Using VASP with PBEsol, we search for the pressure that gives BaS (rock salt) a linear thermal expansion coefficient at 300 K of 12.46 ×10⁻⁶/K, accepting any result within 0.20 ×10⁻⁶/K of this value. Only the settings 0, 0.5, 1 and 1.5 GPa are admissible in the runs, which means that the search proceeds over these values alone.

At 0 GPa, the starting point of the search, the result is 12.92 ×10⁻⁶/K.

The extreme setting used in the first run produced a value that was too high, which leaves only one side of the range open. The run with 1 GPa follows and gives 11.33 ×10⁻⁶/K.

The linear estimate from the last two runs places the target at roughly 0.29 GPa, so the next run is made at 0.5 GPa, the nearest setting available. It gives 12.10 ×10⁻⁶/K.

The target of 12.46 ×10⁻⁶/K is bracketed by the results for 0 GPa and 0.5 GPa, two neighbouring settings, but both remain outside the tolerance. Of the two, 0.5 GPa comes closest with 12.10 ×10⁻⁶/K. Linear interpolation suggests that the target would be met at about 0.28 GPa.